The task is to pick out, from 12 crystals that contain aluminium, a crystal whose band gap is 2.32 eV within 0.10 eV. Candidates are run one after another with SCAN in VASP 6.6.1. Geometries: taken from a prior relaxation with r2SCAN.

The table gives the mean atomic mass of every candidate, already known before the search.

| candidate | mean atomic mass (u) |
|---|---|
| Al2CdS4 (I-4) | 42 |
| Y2Sc2AlN5 (C2/m) | 36 |
| Sc2AlGaO6 (P-6m2) | 28 |
| Al3In5N8 (C2/m) | 48 |
| Al8Cu3Ir (C222) | 50 |
| HfAlGaMoO8 (Cm) | 42 |
| Sc2Al (P6_3/mmc) | 39 |
| ZrAl3 (I4/mmm) | 43 |
| ScAl5N6 (P-4m2) | 22 |
| Al2Ga5InSb2P6 (Fmm2) | 59 |
| Sc3Al3In2N8 (Cm) | 35 |
| Al3GaSb4 (Pmm2) | 80 |

Guide for the search: among crystals that contain aluminium, the mean atomic mass and the band gap have mostly moved in opposite directions in earlier results, a higher mean atomic mass going with a smaller band gap. The first crystal calculated is HfAlGaMoO8, giving 1.96 eV. Going to a lower mean atomic mass because the value is too low: Sc2Al, mean atomic mass 39 u, result 0.00 eV. Against the rule of thumb, Sc2Al ends up further from the target. Evidently the mean atomic mass alone does not decide it. Continuing the search. Going to a lower mean atomic mass because the value is too low: ScAl5N6, mean atomic mass 22 u, result 3.09 eV. Linear estimate from the last two results: target near a mean atomic mass of 26 u. Closest remaining candidate is Sc2AlGaO6 (28 u). Result: 3.79 eV. The result for Sc2AlGaO6 runs counter to the rule and away from the target, which shows the mean atomic mass is not all that matters. The search goes on. Since the last result is too high, tried Y2Sc2AlN5 (a higher mean atomic mass, 36 u) and got 0.69 eV. A straight line through the last two results puts the target at a mean atomic mass of about 32 u. Nearest of those left is Sc3Al3In2N8, at 35 u, and it gives 2.27 eV. This is the crystal sought (target 2.32 eV). Search stopped after six runs.